Strain along [0001] under uniaxial stress required for a chosen uniaxial stress in CdPbTeSe (R3m)

At what strain along [0001] under uniaxial stress does the uniaxial stress of CdPbTeSe (R3m) reach −0.35 GPa, within 0.07 GPa? We answer this with r2SCAN calculations in the unnamed plane-wave code. Calculations can only be run at the following settings: -1.6, -0.8, +0.8 and +1.6 %.

The run at −1.6 % comes out at −0.75 GPa. So far the result is too low, and more stretching needs more tensile stress. That points to +0.8 %, which gives 0.39 GPa. The last two points, joined by a straight line, meet the target at about −0.76 %. We used −0.8 %, the nearest setting, which gives −0.37 GPa. That meets the tolerance, and the search finishes after three runs.